Using CP2K with LDA, runs at several settings were made to find the strain along [0001] under uniaxial stress at which the transverse strain of Y2InN3 (P-3m1) is 0.434 %, within 0.040 %. Only the settings -2, -1, +1 and +2 % were available for the runs.

At +1 %, the first calculation gives -0.210 %. Physics gives a clear hint here: a crystal that is stretched in one direction usually shrinks across it. With the value too low, the next setting to try was -1 %, and it produced 0.224 %. Drawing a straight line through the last two results, the target would be reached at about -2.0 %. The closest setting available is -2 %, and it gives 0.459 %. This meets the target of 0.434 % within the tolerance, which brought the search to an end.